The 12 crystals of space group Cm that contain oxygen considered here are calculated one at a time with SevenNet-0+D3(BJ) in SevenNet 0.13.0, until one gives a density of 4.82 g/cm³ within 0.09 g/cm³. The candidates and their known mean atomic masses are listed here.

\begin{tabular}{lr}
\hline
candidate & mean atomic mass (u) \\
\hline
Sc2AlGaO6 & 28.3 \\
Mg2ZnCd2HgO6 & 52.9 \\
ZrTi3S4O4 & 35.6 \\
La2SiGeO7 & 44.6 \\
MgSnO2 & 43.8 \\
Sc2SiGeO7 & 27.5 \\
ZrTi3O8 & 30.2 \\
Lu2AlGaO6 & 54.3 \\
ScAlGa2O6 & 30.7 \\
CaZn3O4 & 37.5 \\
Mg2Zn2SiGeO8 & 29.1 \\
Y2SiGeO7 & 35.5 \\
\hline
\end{tabular}

Within crystals of space group Cm that contain oxygen, earlier work shows that a higher density is mostly found together with a higher mean atomic mass, and candidates are chosen accordingly. Starting with CaZn3O4, one obtains 4.67 g/cm³. The result falls short of the target. The next candidate is therefore MgSnO2, whose mean atomic mass is higher at 43.8 u, and it yields 4.26 g/cm³. The result for MgSnO2 moved away from the target, against the rule of thumb, so the mean atomic mass evidently does not decide the matter alone. With the result below the target, La2SiGeO7 follows, having a mean atomic mass of 44.6 u, which is higher. Its result is 4.84 g/cm³. As the value meets the target of 4.82 g/cm³ within the tolerance, the search ends with this crystal.